Among 8 crystals that contain fluorine, the one with a density of 4.91 g/cm³, within 0.08 g/cm³, was sought by calculating one candidate after another with PBE in SIESTA.

Each candidate's mean atomic mass, available before the search, appears in the table below.

| candidate | structure | mean atomic mass (u) |
|---|---|---|
| SnF2 | fluorite | 52.24 |
| Ca2BrF3 | R3m | 36.18 |
| Mg3ZnF8 | Immm | 24.19 |
| Sr2FeO3F | P4/nmm | 42.58 |
| RbBF4 | P4/mbm | 28.71 |
| Na2ClF | P4/mmm | 25.11 |
| CaHgI2F2 | R-3m | 88.74 |
| BaF2 | Pnma | 58.44 |

For crystals that contain fluorine, previous results indicate that the density is mostly higher when the mean atomic mass is higher, and the search made use of this. Starting with Mg3ZnF8, the calculation yields 3.40 g/cm³. Since the result lies below the target, the next candidate has a higher mean atomic mass. It is SnF2, at 52.24 u, and it gives 5.17 g/cm³. A linear estimate based on the last two results suggests a mean atomic mass of about 48.12 u. The nearest remaining candidate is Sr2FeO3F, at 42.58 u, with a result of 4.91 g/cm³. This is the crystal the search was looking for, so no further candidates were examined.